Crystals of the CsCl type with a chosen maximum zone-centre phonon frequency without LO shift

The task is to find, among 12 crystals of the CsCl type, one with a maximum zone-centre phonon frequency without LO shift of 288 cm⁻¹, within 8 cm⁻¹. Candidates are calculated one by one with r2SCAN in VASP 6.6.1. We start from known values. Earlier calculations give the following bulk modulus for the candidates:

| candidate | bulk modulus (GPa) |
|---|---|
| AlIr | 254 |
| VCr | 240 |
| ZrRu | 193 |
| AlRh | 216 |
| NbV | 180 |
| YHg | 74 |
| MgRh | 130 |
| NbMo | 226 |
| ThAs | 102 |
| AlRu | 224 |
| NiGe | 151 |
| FeSi | 269 |

The choice rests on earlier results for crystals of the CsCl type. In these, the bulk modulus and the maximum zone-centre phonon frequency without LO shift mostly rise together.

First candidate: ThAs, giving 133 cm⁻¹.

The last result is too low. So a crystal with a higher bulk modulus is next: AlRh, with 216 GPa. It gives 293 cm⁻¹.

The result is within the tolerance. The search ends with this crystal.